**In2SiGeO7 (Cm): strain normal to the plane controlled by biaxial strain in the (100) plane**

The question is which biaxial strain in the (100) plane gives In2SiGeO7 (Cm) a strain normal to the plane of 0.675 %, allowing 0.200 %. It is settled by PBE calculations in VASP 6.6.1. Of all possible settings, only -1.5, -0.75, +0.75 and +1.5 % are covered by calculations.

At +0.75 %, the starting point, the result is −0.767 %. It is known that a crystal that is stretched in a plane usually gets thinner across it. With the current value too low, the next run uses −1.5 % and yields 1.452 %. The last two runs, joined by a straight line, point to roughly −0.71 %. −0.75 % is the closest setting available and yields 0.732 %. That result meets the target of 0.675 % within the tolerance, so no further runs are needed.

All runs are collected in the following table, in the order carried out.

```
strain (%)  normal strain (%)
0.75                   −0.767
−1.5                    1.452
−0.75                   0.732
```